For GeC (wurtzite), the pressure is varied until the basal-plane lattice thermal conductivity at 300 K comes to 289 W/(m K), within 2 W/(m K). The calculations use PBEsol in GPAW. The available settings are 0, 1.5, 3 and 4.5 GPa, and runs at any other setting are not possible.

A first calculation at 1.5 GPa yields 265 W/(m K). Since one run cannot show the direction, and the value is below the target, the next run is at 4.5 GPa. It yields 289 W/(m K). This matches the target within tolerance. Two runs in total.